### Dependence of the volume per atom of Mn2TeO6 (P4_2/mnm) on strain along [110] under uniaxial stress

This section finds, by PBEsol calculations in VASP 6.6.1, the strain along [110] under uniaxial stress at which the volume per atom of Mn2TeO6 (P4_2/mnm) comes within 0.010 Å³ of 10.366 Å³. Calculations are available only at -3, -2, -1 and 0 %.

The search begins at 0 % with a result of 10.505 Å³. It is known that stretching a crystal usually gives it more volume. As the value so far is too high, the search continued with −1 %. The result was 10.433 Å³. A straight line through the last two results puts the target near −1.9 %. At −2 %, the nearest setting available, the value is 10.361 Å³. The deviation from the target 10.366 Å³ is within the tolerance, so the search stops here.